Adjusting the biaxial strain in the (001) plane to give BaSrZr2O6 (Amm2) a chosen minimum direct gap

Here I looked for the biaxial strain in the (001) plane that gives BaSrZr2O6 (Amm2) a minimum direct gap of 4.059 eV, allowing a deviation of 0.020 eV. All runs used r2SCAN in VASP 6.6.1. Before these calculations, the structures were relaxed with PBEsol, which is a different method from the one used for the values here. One thing to be aware of is that the setting cannot be varied freely. Runs are possible at 0, +1.2, +2.4 and +3.6 % and at no other values.

At +2.4 %, the starting point, the result is 3.830 eV. This is below the target. With only one point it is not clear in which direction to move, so I tried +3.6 % next, which gives 3.665 eV.

The last two points, joined by a straight line, hit the target at about +0.7 %. The nearest setting to that is +1.2 %, which comes out at 4.018 eV. The value moved toward the target, though not far enough. Going further, to 0 %, gives 4.121 eV. The search ends without a match. The target of 4.059 eV falls between the results for the neighbouring settings 0 % and +1.2 %, and both miss it by more than the tolerance. +1.2 % comes closest, with 4.018 eV. Interpolating linearly, the target would be reached at roughly +0.7 %.